At what thickness of a film with (11-20) faces does the work function of Nb2CN (R-3m) reach 4.04 eV, to within 0.01 eV? Calculations with PBEsol in Quantum ESPRESSO answer the question. The choice is limited, as the calculations can be carried out only at 4.7, 6.3, 7.8 and 9.4 Å.

At 9.4 Å, the starting point, the result is 3.81 eV. The search began at an extreme setting, and the result came out too low. That leaves settings on one side only. Trying 6.3 Å next gives 3.87 eV. The change was in the right direction, though too small. Pushing on to 4.7 Å gives 4.03 eV. This falls within the tolerance of the target, and the search ends after three runs.